At which strain along [100] under uniaxial stress does the volume per atom of Sr2TiTaO6 (P4/mmm) attain 12.752 Å³, within a tolerance of 0.020 Å³? This question is addressed by PBE calculations in GPAW 26.7.0. The available runs are restricted to settings of -3, -1.5, 0, +1.5 and +3 %.

We begin at +3 %, which gives 13.157 Å³.

The current value is too high. As stretching a crystal usually gives it more volume, the appropriate next setting is +1.5 %, for which the calculation returned 13.041 Å³.

The direction was right but the step too small. A run at 0 %, further along, gives 12.927 Å³.

A linear estimate based on the last two runs places the target near -2.3 %. The closest available setting is -3 %, which yields 12.706 Å³.

Since the target is bracketed by the runs at -3 % and 0 %, an intermediate setting, -1.5 %, is chosen. It yields 12.816 Å³.

No available setting meets the target of 12.752 Å³ within the tolerance. The adjacent settings -3 % and -1.5 % bracket it, and the nearer result is that of -3 %, namely 12.706 Å³. A straight line between the two results would reach the target near -2.4 %.